At what biaxial strain in the (001) plane does the minimum direct gap of MgZn2CdSe4 (Pm) reach 1.025 eV, within 0.004 eV? Calculations with PBE in GPAW 26.7.0 answer this. For this search, the available settings are -0.8, 0, +0.8 and +1.6 %. Values in between cannot be calculated.

Run one is at 0 %. It yields 1.102 eV. Above target. To learn which way to move, a second run is made at +0.8 %. It gives 1.091 eV. That step went the right way, but not far enough. So +1.6 %, further on, comes next. It gives 1.027 eV. Close enough. The target of 1.025 eV is reached, and the search ends after three runs.